Identification among crystals that contain germanium of a crystal with a given effective hole mass

The aim is to identify, among 9 crystals that contain germanium, one whose effective hole mass equals 2.136 mₑ within 0.090 mₑ. Each candidate is calculated separately in PySCF using PBE. For each candidate, the minimum direct gap is available from earlier work and appears in the table below.

```
candidate              minimum direct gap (eV)
ZrPtGe (half-Heusler)                      1.8
CaMoGeO6 (P312)                            2.1
BaMoGeO6 (P312)                            1.6
HfSi2GeO8 (I-4m2)                          1.2
HfPtGe (half-Heusler)                      1.1
MoGePbO6 (P312)                            0.7
Si5Ge (Pmma)                               0.8
Si7Ge5 (P3m1)                              0.7
Si3Ge2 (C2/m)                              0.9
```

Among crystals that contain germanium, earlier results indicate that a larger minimum direct gap mostly goes with a larger effective hole mass. The choice of candidates follows this trend. Si7Ge5 is taken as the starting candidate, and its effective hole mass is found to be 0.143 mₑ. This lies below the target. With its larger minimum direct gap of 1.6 eV, BaMoGeO6 is calculated next and gives 2.550 mₑ. Too high, so HfSi2GeO8 is tried next, with a smaller minimum direct gap of 1.2 eV. Its result is 2.079 mₑ. This crystal therefore meets the target of 2.136 mₑ within the tolerance and is the one sought.